The question is at which thickness of a film with (100) faces the minimum direct gap of Al5AsP4 (I-4) reaches 1.710 eV, within 0.040 eV. It is answered by HSE06@PBE calculations in GPAW 26.7.0. The crystal structures had been relaxed with PBEsol before these calculations. Runs can be performed at the following settings only: 4.4, 8.7, 13.1 and 17.4 Å.

The first run is made at 4.4 Å, and 0.918 eV is obtained.
Too low a value was returned by the first run, made at an extreme setting. This left settings on a single side, of which 8.7 Å was taken next. It gave 1.547 eV.
The value moved toward the target without reaching it. Going further, to 13.1 Å, gives 1.579 eV.
The direction was right, but the step was too short. A run further on, at 17.4 Å, gives 1.695 eV.
The target of 1.710 eV is met at 17.4 Å, with 1.695 eV. Four runs were needed.